We look for the strain along [110] under uniaxial stress at which the mean nearest-neighbour distance of Ti2N (rutile) equals 2.011 Å, allowing a tolerance of 0.001 Å. The answer comes from calculations with GFN1-xTB in tblite 0.8.0. The data set covers the settings -1.5, -0.75, 0, +0.75 and +1.5 % and no others.

At 0 %, the starting point, the result is 2.014 Å. Because stretching a crystal usually moves its atoms apart, a result that is too high tells us which side to search on. The next run uses -1.5 % and gives 2.008 Å.

From the last two runs, a linear estimate places the target at roughly -0.75 %. The next run is at -0.75 %, the closest available setting, and yields 2.011 Å. This meets the target within the tolerance, and the search stops after three runs.